Tuning the band gap of KAuO2 (Cmcm) by strain along [001] under uniaxial stress

The aim was to find the strain along [001] under uniaxial stress at which the band gap of KAuO2 (Cmcm) came to 1.499 eV, within 0.010 eV. The runs used PBE in GPAW 26.7.0. Only a fixed set of settings was available for the simulations: -2, -1, 0, +1 and +2 %.

The first run, at 0 %, gave 1.440 eV. That was too low, and a single run could not show which way to go, so a second run followed at +2 %. It gave 1.309 eV. According to a linear estimate from the last two points, the target lay at about -0.9 %. The run at -1 %, the nearest setting, gave 1.505 eV. This matched 1.499 eV closely enough, and the search was complete.